The aim is to find, among 14 crystals of space group P-43m, one with a volume per atom of 18.93 Å³ to within 0.60 Å³. Candidates are calculated one after another using PET-OMat-S in UPET 0.3.1.

The table below gives the mean atomic mass of each candidate, which is available in advance.

| candidate | mean atomic mass (u) |
|---|---|
| Ga4As3N | 64.71 |
| Li4Zn4As3P | 45.42 |
| Mg3Cd3As4 | 70.98 |
| Mg3Ni3As4 | 54.87 |
| Ti3SnC4 | 38.79 |
| Mg3Pt3As4 | 95.78 |
| B4SbAs3 | 48.72 |
| Ti4CoIr3Sb4 | 109.51 |
| VMn3Fe4Co4Si4 | 49.20 |
| SiGe4C3 | 44.33 |
| Mg3Pd3As4 | 69.19 |
| V4Co4Si3Sn | 53.54 |
| Mg3CdTe4 | 86.97 |
| Hg4SeS3 | 122.19 |

Previous results show a trend within crystals of space group P-43m: a higher mean atomic mass mostly goes with a larger volume per atom. The search uses this to choose.

1. First in line is SiGe4C3. Its calculated volume per atom is 14.47 Å³.
2. Because the last result is too low, Ga4As3N is chosen next for its higher mean atomic mass, 64.71 u. It yields 20.23 Å³.
3. A straight line through the last two results places the target at a mean atomic mass of about 60.11 u. Of the remaining candidates, Mg3Ni3As4 comes closest (54.87 u), and it gives 18.70 Å³.

With this value inside the tolerance, the search is complete after three runs.